## Ba2FeWO6 (Fm-3m): the biaxial strain in the (001) plane required for a given volume per atom

It was to be found at which biaxial strain in the (001) plane the volume per atom of Ba2FeWO6 (Fm-3m) comes to 13.441 Å³, within 0.020 Å³. For this, calculations were run with PBEsol in VASP. No runs can be made at settings other than -1, 0, +1 and +2 %.

A value of 13.046 Å³ was obtained from the first run, at -1 %.

Because the result so far was too low and stretching a crystal usually gives it more volume, +1 % was chosen next. It gave 13.301 Å³.

A straight line through the last two runs reaches the target at about +2.1 %. The nearest available setting, +2 %, was run next and gave 13.442 Å³.

With this result the target of 13.441 Å³ is reached within the tolerance, and the search was ended after three runs.

For reference, the runs are collected in the table below, in order of execution.

```
strain (%)  volume per atom (Å³)
-1                        13.046
1                         13.301
2                         13.442
```